**Tuning the volume per atom of TaSi (P6_3/mmc) by pressure**

Calculations with LDA in VASP are used to find a suitable pressure for TaSi (P6_3/mmc). The target is a volume per atom of 19.4 Å³. The tolerance is 0.1 Å³. The available settings are limited to 0, 1.5, 3 and 4.5 GPa.

The first run is at 1.5 GPa. It gives 19.8 Å³. The current value is too high. It is known that pressure lowers the volume per atom. The search therefore moves to 3 GPa, which gives 19.6 Å³. Fitting a straight line to the last two runs gives an estimate of 4.5 GPa. The run is made at 4.5 GPa, the nearest available setting. The result is 19.4 Å³. The result is close enough to the target. The search finishes after three runs.